Target: a lattice parameter a of 4.0893 Å for GaInAs2 (P3m1), within 0.0070 Å. To get there, the share of In replaced by Al is changed and each run is calculated in the unnamed plane-wave code with PBEsol. We can set up runs at 0, 33.3, 66.7 and 100 % and at no other setting.

The first setting tried is 100 %, which gives 3.9963 Å. Too low on the first run, which already used an extreme setting. The remaining choices all lie on one side. Trying 33.3 %: 4.0883 Å. That is within the tolerance of the target, so the search stops here.